**Finding the biaxial strain in the (100) plane that gives Cu2CN2 (I4/mmm) the wanted mean nearest-neighbour distance**

At which biaxial strain in the (100) plane does the mean nearest-neighbour distance of Cu2CN2 (I4/mmm) reach 1.573 Å, within 0.001 Å? I ran WC calculations in GPAW 26.7.0 to find out. For this check, the available settings are -2.25, -1.5, -0.75 and 0 %, so the answer has to come from one of those.

At 0 % the result is 1.584 Å. Stretching a crystal usually moves its atoms apart. Given that the value is too high, -0.75 % is the sensible next setting, and it gives 1.581 Å.

The last two runs, joined by a straight line, hit the target at roughly -2.75 %. -2.25 % is the nearest setting I can use, and it gives 1.573 Å. That meets the target of 1.573 Å within the tolerance. The search is finished.

Below is the full list of runs, in the order I made them.

| strain (%) | mean nearest-neighbour distance (Å) |
|---|---|
| 0 | 1.584 |
| -0.75 | 1.581 |
| -2.25 | 1.573 |